To identify which of 14 crystals that contain calcium reaches an effective electron mass of 0.12 mₑ, within 0.03 mₑ, the candidates are calculated in turn with PBE in the unnamed code.

The band gap of each candidate is known from earlier calculations and is listed below.

```
candidate,structure,band gap (eV)
SrCaHf2O6,I-42m,4.19
Ba2CaTeO6,Fm-3m,3.09
SrCaSn2O6,Pmm2,1.08
Ca2Mg4As3N,Cm,0.56
BaCaCl2F2,Imma,5.55
CaMg2HgS4,R3m,1.27
SrCa2F6,I4/mmm,6.91
Ca3Mg3N4,P2/m,0.35
CaS,rock salt,2.38
CaLi2Mn3O8,R-3m,0.94
SrCaHf2O6,Pmm2,3.74
CaAlGa3O7,P1,2.84
NaCa2Nb3O10,P4/mmm,1.66
Ca2In2O5,Ima2,1.02
```

Earlier results for crystals that contain calcium show that a larger band gap mostly goes with a larger effective electron mass. This is used to guide the choice.

The first candidate is CaLi2Mn3O8, for which an effective electron mass of 1.41 mₑ is obtained. The result exceeds the target, and a candidate with a smaller band gap is therefore chosen, namely Ca3Mg3N4 (0.35 eV). It yields 0.13 mₑ. The crystal sought is thus found after two runs.